## Among crystals that contain carbon, one crystal with the wanted minimum direct gap

The task is to find, among 11 crystals that contain carbon, one whose minimum direct gap equals 1.87 eV to within 0.10 eV. Candidates are calculated one after another with HSE06@PBE, using GPAW 26.7.0. The atomic positions and cell shapes come from a prior relaxation at the rev-vdW-DF2 level.

Each candidate's mean atomic mass is known from the outset and appears in the table below.

| candidate | mean atomic mass (u) |
|---|---|
| B2SeC (R3m) | 28.2 |
| PbC2O4 (P-1) | 42.2 |
| Zn3SeC (R32) | 57.4 |
| SiC (wurtzite) | 20.0 |
| SiC (zinc blende) | 20.0 |
| PbAs2Se5C (P3m1) | 84.9 |
| GeSiC2 (P-3m1) | 31.2 |
| SiH5CBrN2Cl2 (Pmm2) | 18.7 |
| Zn3CS (R32) | 48.0 |
| SiC (P-6m2) | 20.0 |
| SnC (P-6m2) | 65.4 |

For crystals that contain carbon, earlier work suggests a general tendency: where the mean atomic mass is higher, the minimum direct gap is mostly smaller. The search makes use of this. The first calculation, for SiC (zinc blende), yields 5.75 eV. The result exceeds the target, and the search turns to a higher mean atomic mass. The choice is SnC, at 65.4 u, which yields 1.73 eV. The target should lie near a mean atomic mass of 63.8 u, by a straight line through the last two results. Zn3SeC has 57.4 u, the nearest value left. The calculation gives 1.82 eV. That matches the target of 1.87 eV, so this crystal is the one being looked for.